Question: which of 9 crystals that contain yttrium has a formation energy of -3.039 eV/atom, within 0.100 eV/atom? The formation energy is calculated for one candidate at a time, with PBEsol in VASP 6.6.1. For each candidate the table gives the mean atomic mass, which is known beforehand.

```
candidate,structure,mean atomic mass (u)
Y2SiGeO7,Cm,35.5
YCu,CsCl type,76.2
YScAl2As4,R-3m,60.9
Y2TlAg,Heusler,122.5
Y4Bi3As,Pm-3m,132.2
Y6AlInN8,P-42m,49.2
LaYHf2O7,Imma,63.3
LaYTi2Se6,Fm-3m,79.7
Y2MnFePb2,P-4m2,117.2
```

Earlier results for crystals that contain yttrium show that those with a higher mean atomic mass mostly have a higher formation energy. This guides the choice. First candidate: YCu, with a formation energy of -0.222 eV/atom. Since the value is too high, a crystal with a lower mean atomic mass is chosen next. This is Y2SiGeO7, with 35.5 u, and it gives -3.022 eV/atom. Close enough to -3.039 eV/atom, so this crystal is the answer. Stopped after two runs.